We want to know at what pressure the volume per atom of SrAl2Si2 (P-3m1) comes to 21.60 Å³, give or take 0.09 Å³. To find out, we run r2SCAN in VASP. You can pick from 0, 1.5, 3 and 6 GPa, and no other settings are possible for the runs.

Our starting point is 0 GPa, with a result of 22.61 Å³. The result so far is too high. Since pressure lowers the volume per atom, the next run uses 1.5 GPa, which gives 22.11 Å³. A linear estimate from the last two runs points to about 3.0 GPa. We take 3 GPa, the closest available setting, and get 21.65 Å³. This is within the tolerance of the target, so the search stops here.